The aim here is to identify, among 10 crystals that contain copper, a crystal whose maximum zone-centre phonon frequency without LO shift equals 205.4 cm⁻¹ within 4.0 cm⁻¹. Candidates are calculated one after another with PET-OMat-S in UPET 0.3.1. The volume per atom of each candidate is known from earlier calculations and is listed below.

<table>
<tr><th>candidate</th><th>structure</th><th>volume per atom (Å³)</th></tr>
<tr><td>CoCuAg2</td><td>Pmm2</td><td>14.768</td></tr>
<tr><td>In4Cu7Au</td><td>P-3m1</td><td>15.798</td></tr>
<tr><td>FeCoCuPd</td><td>Pmmm</td><td>12.625</td></tr>
<tr><td>Cu4Ag3Rh</td><td>Pmm2</td><td>14.379</td></tr>
<tr><td>InNi2Cu</td><td>Amm2</td><td>13.336</td></tr>
<tr><td>Al2Cu2Ag</td><td>R3m</td><td>14.556</td></tr>
<tr><td>Cu4AgRh</td><td>Cm</td><td>13.272</td></tr>
<tr><td>NiCuRhRu</td><td>F-43m</td><td>12.923</td></tr>
<tr><td>CuRh</td><td>WC type</td><td>13.210</td></tr>
<tr><td>MgCdCu2O4</td><td>P3m1</td><td>12.992</td></tr>
</table>

Previous results for crystals that contain copper indicate that the maximum zone-centre phonon frequency without LO shift is mostly lower where the volume per atom is larger. This relation informs the selection.

For MgCdCu2O4, the first candidate, the calculation yields 564.2 cm⁻¹. The result lies above the target. A candidate with a larger volume per atom is therefore selected, namely In4Cu7Au, at 15.798 Å³, and its calculation yields 185.6 cm⁻¹. To raise the result, the search moves to a smaller volume per atom, selecting CoCuAg2 (14.768 Å³). The value obtained is 203.0 cm⁻¹. The result matches the target of 205.4 cm⁻¹, so this crystal is the one sought.